We look among 14 crystals that contain calcium for one whose band gap equals 1.4 eV to within 0.2 eV. Each candidate in turn receives a PBEsol calculation in GPAW. The following table gives, for every candidate, the volume per atom known from earlier calculations.

\begin{tabular}{lrr}
\hline
candidate & structure & volume per atom (Å³) \\
\hline
Ca3BiP & Pm-3m & 30.83 \\
CaZnSe2 & P3m1 & 27.95 \\
SrCaZr2O6 & Imm2 & 13.28 \\
CaCl2 & Pnnm & 27.28 \\
Ca2TiSnO6 & Amm2 & 12.46 \\
CaZn2Sb2 & P-3m1 & 24.69 \\
CaAl2Se4 & I-4 & 25.28 \\
Ca2NCl & P-3m1 & 18.74 \\
Sr2Ca2AsPBr2 & I4/mmm & 27.91 \\
CaAl2SnO6 & R-3 & 12.42 \\
Ca3Ag3As2P & P-62m & 20.17 \\
SrCaMg4 & P6\_3mc & 28.96 \\
SrCa2Hg3 & P-3m1 & 27.47 \\
Ca2ZrPbO6 & Fm-3m & 14.12 \\
\hline
\end{tabular}

The choice of the next candidate follows a trend seen in earlier results for crystals that contain calcium: a larger volume per atom mostly comes with a smaller band gap.

A first calculation, for Ca2TiSnO6, returns 2.7 eV. We are above the target and move to Ca2NCl, whose volume per atom of 18.74 Å³ is larger. This gives 2.1 eV. Drawing a straight line through the two latest results, we expect the target at a volume per atom of roughly 26.07 Å³. CaAl2Se4, with 25.28 Å³, lies nearest among the rest. It yields 2.9 eV. Against the rule of thumb, the result for CaAl2Se4 moves away from the target. The volume per atom is thus only part of the picture, and we go on. Since the result exceeds the target, the next candidate has a larger volume per atom. We take Ca3BiP (30.83 Å³) and find 0.2 eV. The last two results, joined by a straight line, point to a volume per atom of about 28.36 Å³. Of the candidates left, CaZnSe2 (27.95 Å³) comes closest, and its calculation returns 1.3 eV. This crystal matches the target 1.4 eV and ends the search after five runs.